I look for a band gap of 3.198 eV, within 0.090 eV, among 11 crystals that contain germanium. The calculations are done with PBEsol in ABINIT 10.8.3, one crystal at a time. Earlier calculations give me the mean nearest-neighbour distance for each candidate, as follows.

```
candidate                   mean nearest-neighbour distance (Å)
HfGeO4 (Cmmm)                                             1.936
SiGeS4 (I-4)                                              2.152
HfTiGe2O8 (C2/m)                                          1.925
LiInGe (half-Heusler)                                     2.725
PbGeO3 (cubic perovskite)                                 2.080
Si2GeSnO8 (Pm)                                            1.832
ScNbSiGeO8 (I-4m2)                                        1.748
CsGeBr3 (cubic perovskite)                                2.975
MgTi2GeO6 (R3)                                            1.929
ZnCdGe2O6 (R3)                                            1.928
SiGeSn2O8 (Imm2)                                          1.860
```

Among crystals that contain germanium, a larger mean nearest-neighbour distance has mostly gone with a smaller band gap in earlier results, so I let that steer the search.

I start with ZnCdGe2O6, whose band gap comes out at 1.982 eV. Too low, then. I move to ScNbSiGeO8, whose mean nearest-neighbour distance is smaller at 1.748 Å, and get 3.138 eV. That is within the tolerance, so this is the crystal I was looking for.